Finding the biaxial strain in the (001) plane that gives Mn2CoNi (Pmmm) a chosen strain normal to the plane

At which biaxial strain in the (001) plane does the strain normal to the plane of Mn2CoNi (Pmmm) reach -0.458 %, within 0.100 %? Calculations with PBEsol in VASP 6.6.1 answer the question. Calculations are available only at -2, -1, +1 and +2 %.

The search begins at -2 %, which gives 1.284 %. The value found up to this point is too high. A crystal that is stretched in a plane usually gets thinner across it, so the search moves to -1 %, where the result is 0.606 %. A straight line through the last two runs reaches the target at about +0.6 %. The nearest available setting is +1 %, which gives -0.520 %. Since the value is now within the tolerance, no further runs are needed. The search took three runs in all.